**The biaxial strain in the (11-20) plane at which Pd2TeSe (P-6m2) has the wanted volume per atom**

Which biaxial strain in the (11-20) plane puts the volume per atom of Pd2TeSe (P-6m2) at 20.348 Å³, within 0.020 Å³? Calculations with PBE in VASP 6.6.1 settle it. Runs are only available at -1, 0, +1 and +2 %.

The first run, at 0 %, gives 20.438 Å³. Stretching a crystal usually gives it more volume. With the current value too high, that points to −1 %, and the run there gives 20.334 Å³. This is within the tolerance, and the search is done. An interpolation between the runs puts exactly 20.348 Å³ at about −0.87 %.